We want to find the biaxial strain in the (10-10) plane at which the mean nearest-neighbour distance of Al2AsP (P3m1) comes to 2.3826 Å, to within 0.0020 Å, and use PBE+D3 calculations in CP2K 2026.2 for this purpose. We cannot choose the setting freely, because runs are possible only at -1.5, 0, +1.5 and +3 %.

A first calculation at +1.5 % yields 2.4164 Å. As stretching a crystal usually moves its atoms apart, and the present value is too high, the search moves towards −1.5 %. With this setting we obtain 2.3822 Å. The result therefore meets the target of 2.3826 Å within the tolerance, and we end the search.